**Dependence of the density of states near the Fermi level of TiB2 (P6/mmm) on the share of Ti replaced by Ta and search for a target value**

The question addressed here is which share of Ti replaced by Ta yields a density of states near the Fermi level of 0.32 states/eV per atom for TiB2 (P6/mmm), within 0.01 states/eV per atom. It is answered by PBEsol calculations in VASP 6.6.1. The set of settings for which runs are possible is limited to 0, 33.3, 66.7 and 100 %.

The first calculation, at 0 %, gives 0.13 states/eV per atom. With the first run placed at the extreme setting and its value too low, all remaining candidates lay on one side. Of these, 33.3 % was calculated next and yielded 0.21 states/eV per atom.

Assuming a linear dependence between the last two points, the target would be reached at about 79 %. At 66.7 %, the nearest setting available, 0.26 states/eV per atom is obtained. Since the last step was in the right direction but insufficient, the setting is moved on to 100 %, giving 0.32 states/eV per atom. The result therefore agrees with the target of 0.32 states/eV per atom within the tolerance, so no further runs were made. In total, four runs were required.